Using CP2K with PBEsol, we searched for the pressure that brought the lattice parameter a of Si3Sn2Pb2C3 (R3m) to 3.199 Å, within a tolerance of 0.006 Å. Only the settings 0, 4, 8, 12 and 16 GPa were available for the calculations.

A first calculation was performed at 0 GPa and yielded 3.262 Å. The value obtained so far was too high. Since pressure usually shortens the lattice parameters, the search moved to 8 GPa, which gave 3.198 Å. At 8 GPa, the 3.198 Å obtained met the target. The search required two runs.